Among 10 crystals of space group P6/mmm, we look for one with a density of 12.39 g/cm³, to within 0.20 g/cm³. Each candidate is calculated in turn with PBE, using VASP.

For every candidate we already have the mean atomic mass, and the table gives it.

| candidate | mean atomic mass (u) |
|---|---|
| MgC6 | 14 |
| Zn | 65 |
| LaYRh6Sn4 | 110 |
| ZrIr3B2 | 115 |
| LaZn5 | 78 |
| WO3 | 58 |
| Ni6MoSi6 | 47 |
| TaCo6Ge6 | 75 |
| LuCo3B2 | 62 |
| LaCu2 | 89 |

For crystals of space group P6/mmm, earlier results suggest that where the mean atomic mass is higher, the density is mostly higher as well. That points us toward the next candidate.

We start with MgC6, which gives 1.30 g/cm³. That is too low, so we turn to a crystal with a higher mean atomic mass: ZrIr3B2, whose mean atomic mass is 115 u. It gives 14.53 g/cm³. Treating the last two results as lying on a straight line, we expect the target near a mean atomic mass of 99 u. We take LaCu2, whose mean atomic mass of 89 u is closest, and get 7.02 g/cm³. The straight line through the two most recent results meets the target at a mean atomic mass near 108 u. So LaYRh6Sn4 is next, at 110 u, and it gives 9.08 g/cm³. After four runs, the search ends without a match. Going by the results so far and the rule we used to guide the search, the crystal we want should have a mean atomic mass between 110 u and 115 u. None of the untried candidates lies in that interval. The closest result was that of ZrIr3B2, at 14.53 g/cm³.